The question addressed here is which of 15 antimony-doped crystals has a maximum gap near the Fermi level of 1.463 eV, within 0.050 eV. The maximum gap near the Fermi level is calculated for one candidate at a time with r2SCAN in VASP.

Earlier calculations provide the distance to the site's neighbours of each candidate, as listed in the following table.

| candidate | crystal structure | defect | mean distance to neighbours (Å) |
|---|---|---|---|
| ScAgS2 | R3m | Sb-doped, cell of 28 atoms | 2.8836 |
| Pb6Te5Se | P2/m | Sb-doped, cell of 24 atoms | 3.1721 |
| Si3Sn | P-4m2 | Sb-doped, cell of 32 atoms | 2.5941 |
| CdAs2 | I4_122 | Sb-doped, cell of 24 atoms | 2.7438 |
| Al2GaAs3 | P3m1 | Sb-doped, cell of 24 atoms | 2.5895 |
| GeCS4 | I-4 | Sb-doped, cell of 30 atoms | 2.5467 |
| Be3CdSeS3 | P3m1 | Sb-doped, cell of 32 atoms | 2.3672 |
| HgCdTe2 | P-4m2 | Sb-doped, cell of 32 atoms | 2.7404 |
| Si4SnC5 | P3m1 | Sb-doped, cell of 40 atoms | 2.1079 |
| SiN2 | Pa-3 | Sb-doped, cell of 24 atoms | 2.1454 |
| Si3Ge5Sn2 | Cm | Sb-doped, cell of 30 atoms | 2.6627 |
| TiSiC2 | P3m1 | Sb-doped, cell of 32 atoms | 2.1054 |
| SiGeSn2O8 | Cmmm | Sb-doped, cell of 24 atoms | 2.0585 |
| Cd2TeSe | R3m | Sb-doped, cell of 28 atoms | 2.8196 |
| Sn3N4 | Fd-3m | Sb-doped, cell of 28 atoms | 2.1189 |

In antimony-doped crystals, a larger distance to the site's neighbours has usually been associated with a smaller maximum gap near the Fermi level. This observation, limited to antimony-doped crystals, guides the order in which candidates are examined. The first candidate is Sb-doped Si3Ge5Sn2, and its maximum gap near the Fermi level comes out at 0.298 eV. Because this value is below the target, the next calculation concerns Sb-doped TiSiC2, whose distance to the site's neighbours is smaller, at 2.1054 Å. It returns 1.122 eV. The value lies below the target. The next candidate is therefore Sb-doped SiGeSn2O8, with a smaller distance to the site's neighbours of 2.0585 Å, and its calculation yields 1.498 eV. This crystal thus satisfies the condition of the search, which ends here.